Which of 9 crystals that contain manganese has a minimum optical phonon frequency of 20 cm⁻¹, within 3 cm⁻¹? We calculate the minimum optical phonon frequency one candidate at a time with MACE-MPA-0 in MACE 0.3.16.

Previous calculations supply the bulk modulus for all candidates. We list them here.

| candidate | structure | bulk modulus (GPa) |
|---|---|---|
| Mn4AlGaC2 | P-6m2 | 123 |
| Li2Mn3CdO8 | R-3m | 93 |
| Mn2HgS3 | P3m1 | 38 |
| Mn2Fe3CoNi4 | P4mm | 131 |
| MnFeCo2Ni4 | P-4m2 | 185 |
| Mn6TeSe5 | R32 | 52 |
| MnCoSn2 | P2/m | 89 |
| Mn2AlInCo4 | R-3m | 157 |
| MnFe2Ni7Pd2 | Pmm2 | 185 |

For crystals that contain manganese, earlier results link a higher bulk modulus to a higher minimum optical phonon frequency in most cases, and we pick candidates accordingly.

Our first calculation, for Mn2AlInCo4, yields 124 cm⁻¹.

We need a lower result, so we take Mn2HgS3, with a lower bulk modulus of 38 GPa. The calculation gives 19 cm⁻¹.

The search therefore ends with this crystal as the one we are looking for.